Which pressure gives Ba2PbO4 (I4/mmm) the desired volume per atom

The goal is a volume per atom of 16.3 Å³ for Ba2PbO4 (I4/mmm), within 0.1 Å³. We vary the pressure and calculate with PBE in VASP. Calculations are available only at 0, 5, 10, 15 and 20 GPa.

We start at 20 GPa. This gives 15.8 Å³. The value so far is too low. Since pressure lowers the volume per atom, the next run uses 15 GPa. It gives 16.2 Å³. The target is reached within the tolerance. In total, two runs were made.